We search for the biaxial strain in the (001) plane that brings the band gap of HgI2 (P4_2/nmc) to 2.518 eV within 0.010 eV, using PBEsol0 in PySCF 2.15.1. These calculations use structures previously relaxed with PBE+D3(BJ). The setup permits calculations at -2.4, -1.2, 0, +1.2 and +2.4 % and at no other settings.

The search begins at 0 %, which gives 2.572 eV. That is too high, and one run does not show which way to go, so the second run uses -2.4 %. It gives 2.655 eV. The straight line through the two latest runs hits the target at about +1.6 %. We take +1.2 %, the nearest setting, and obtain 2.519 eV. This is close enough to 2.518 eV to meet the tolerance, so no further runs follow.